## Finding the pressure that gives PbS (rock salt) a chosen mean nearest-neighbour distance

At which pressure does the mean nearest-neighbour distance of PbS (rock salt) reach 2.9866 Å, to within 0.0080 Å? Calculations with SevenNet-0 in SevenNet are used to find out. The choice of settings is limited to 0, 2, 4 and 8 GPa, and no further values can be calculated.

A first calculation at 8 GPa yields 2.8836 Å.

The current value is too low. It is known that pressure usually brings the atoms closer together, so the appropriate next step is 4 GPa, for which the value is 2.9357 Å.

A straight line through the last two runs reaches the target at about 0.1 GPa. The nearest available setting is 0 GPa, which gives 3.0052 Å.

From the last two runs, a linear estimate places the target near 1.1 GPa. The run at 2 GPa, the nearest available, yields 2.9677 Å.

The target of 2.9866 Å lies between the results for 0 GPa and 2 GPa, which are neighbouring settings, yet neither result falls within the tolerance. The closer of the two is 0 GPa, with 3.0052 Å. A straight line between the two results reaches the target at about 1.0 GPa.